**Finding a target band gap among crystals that contain aluminium**

Which of the 11 crystals that contain aluminium reaches a band gap of 2.90 eV, within 0.10 eV? The candidates are calculated in turn with PBEsol, using GPAW.

Values of the mean nearest-neighbour distance from earlier calculations are available for all candidates and are listed below.

```
candidate     structure  mean nearest-neighbour distance (Å)
Al5AsP4              Cm                                2.377
AlB5N6             P3m1                                1.574
Al2CoNi          P4/mmm                                2.469
ScAl2BiO6            R3                                1.959
AlGa3P4           P-43m                                2.370
AlCu3              Pmmn                                2.562
Al3CdPd2           Fmm2                                2.609
Al2GaInTe3Se       Immm                                2.815
AlCuAg2           I-4m2                                2.727
AlBiS3           P2_1/m                                2.483
AlGa3Sb4             Cm                                2.648
```

In earlier results for crystals that contain aluminium, the mean nearest-neighbour distance and the band gap mostly move in opposite directions: a larger mean nearest-neighbour distance goes with a smaller band gap. This is used to select the next candidate.

The first candidate is Al2GaInTe3Se, and its band gap comes out as 0.00 eV. This is too low, so a crystal with a smaller mean nearest-neighbour distance is chosen next: ScAl2BiO6, with a mean nearest-neighbour distance of 1.959 Å. It gives 2.90 eV. After two runs, ScAl2BiO6 is found to have 2.90 eV, which meets the target of 2.90 eV.